Tuning the band gap of SnPb2O3 (P2_1/m) by strain along [100] under uniaxial stress

To find the strain along [100] under uniaxial stress that brings the band gap of SnPb2O3 (P2_1/m) to 0.42 eV (within 0.01 eV), a series of rev-vdW-DF2 calculations was run in VASP. Only the following settings can be checked: -3.6, -2.4, -1.2 and 0 %.

The first run, at 0 %, gives 0.52 eV. Too high at the extreme setting means every candidate left lies on one side of it. The next run uses -1.2 % and returns 0.48 eV.

Continuing in the same direction to -3.6 % yields 0.42 eV. The result meets the target (0.42 eV) within tolerance. Search complete.